The question is this. Which of 11 sheets that contain bromine has a band gap of 2.4 eV, within 0.1 eV? The band gap is calculated for one candidate at a time, with rev-vdW-DF2 in VASP 6.6.1. The mean nearest-neighbour distance of each candidate is known from earlier calculations. The values are listed below.

```
candidate                   form  mean nearest-neighbour distance (Å)
CrGaS2Br2               2 layers                                 2.45
AlTlBr4             single layer                                 2.63
FeCoPBr                 3 layers                                 2.21
CrBr3                   3 layers                                 2.50
PbBr2       parallel, Br over Pb                                 3.06
CoNiBr4             single layer                                 2.54
WAsBr                   3 layers                                 2.59
BiBrO               single layer                                 2.62
SnPbBr4                 2 layers                                 3.02
CrAsBr                  4 layers                                 2.48
Cr3CoS4Br4              2 layers                                 2.37
```

Earlier results for sheets that contain bromine show a pattern. Those with a larger mean nearest-neighbour distance mostly have a larger band gap. This guides the choice of candidates.

The first candidate is AlTlBr4. Its band gap comes out as 2.7 eV.

This is too high. The next candidate should have a smaller mean nearest-neighbour distance. We take WAsBr, with a mean nearest-neighbour distance of 2.59 Å. It gives 0.0 eV.

The result lies below the target. We therefore turn to a crystal with a larger mean nearest-neighbour distance: BiBrO, at 2.62 Å. Its value is 2.4 eV.

The search is complete after three runs. This is the crystal sought.